## Determination of the biaxial strain in the (0001) plane at which Hf8C5 (R-3m) reaches a specified strain normal to the plane

At which biaxial strain in the (0001) plane does the strain normal to the plane of Hf8C5 (R-3m) come to −1.7 %, to within 0.2 %? Calculations with SevenNet-0 in SevenNet 0.13.0 are used to answer this. Calculations are available only at the following settings: -2, -1, +1 and +2 %.

At −2 %, the initial calculation yields 1.9 %. So far the result is too high. It is known that a crystal that is stretched in a plane usually gets thinner across it. The search therefore moves to +1 %, which yields −0.9 %. Linear estimation from the two latest results suggests a setting of about +1.9 %. The nearest one available, +2 %, returns −1.8 %. This is close enough to the target of −1.7 % to satisfy the tolerance. The search therefore ends, having required three runs.